Which of 8 crystals that contain cobalt has a density of 9.168 g/cm³ within 0.100 g/cm³? To answer this, the density was calculated candidate by candidate using PBE in Quantum ESPRESSO. Each candidate is listed below with its mean atomic mass, which was available before the search.

| candidate | structure | mean atomic mass (u) |
|---|---|---|
| CoPd2Si6 | I4/mmm | 48.92 |
| CaCo2Ge2 | I4/mmm | 60.64 |
| CoCO3 | R-3c | 23.79 |
| MnCo2Ni | P4mm | 57.87 |
| NbGaCo2 | P4/mmm | 70.12 |
| CoAs2 | P2_1/c | 69.59 |
| Hf12CoAgBi4 | P-62m | 174.70 |
| Nb2AlCoS2 | Pm | 55.97 |

Earlier results for crystals that contain cobalt show that those with a higher mean atomic mass mostly have a higher density. This trend guided the choice of candidates.

Starting with CaCo2Ge2, the density comes out as 6.187 g/cm³. This is below the target, so a crystal with a higher mean atomic mass was chosen next: NbGaCo2, whose mean atomic mass is 70.12 u. It gives 8.966 g/cm³. Too low. Moving to a higher mean atomic mass, the next candidate is Hf12CoAgBi4 (174.70 u), which yields 13.061 g/cm³. The search ended without a match. From the results obtained and the selection rule, the target crystal is expected to have a mean atomic mass between 70.12 u and 174.70 u, but none of the untried candidates falls in this interval. The closest value was obtained for NbGaCo2, at 8.966 g/cm³.